Candidates among crystals that contain boron for a specified formation energy

I search 10 crystals that contain boron for a formation energy of −0.2181 eV/atom ± 0.0100 eV/atom, calculating one candidate after another with PET-OMAD-S in UPET.

I start from the volumes per atom of the candidates, which earlier calculations provide:

```
candidate   structure  volume per atom (Å³)
AlGaB2P4         P3m1                 15.62
GaInB2N4          R3m                  9.43
GaAg2BSe3S         P1                 20.47
V2W2B3C            Cm                  9.40
Re2B           I4/mcm                 11.41
ScGa2B3P6        P3m1                 15.82
AlB3As2N2        P3m1                 11.08
NbMoB4           Immm                  8.85
Al3BN4             Cm                  9.28
Ta4BC            I422                 13.01
```

For crystals that contain boron, earlier results show volume per atom and formation energy mostly rising together: a larger volume per atom usually means a higher formation energy. I pick candidates accordingly.

I start with Re2B, which gives −0.1841 eV/atom.

The result is above the target. Next is AlB3As2N2, whose volume per atom is smaller at 11.08 Å³. It gives −0.2144 eV/atom.

That puts it within the tolerance of the target, so this is the crystal sought, found after two runs.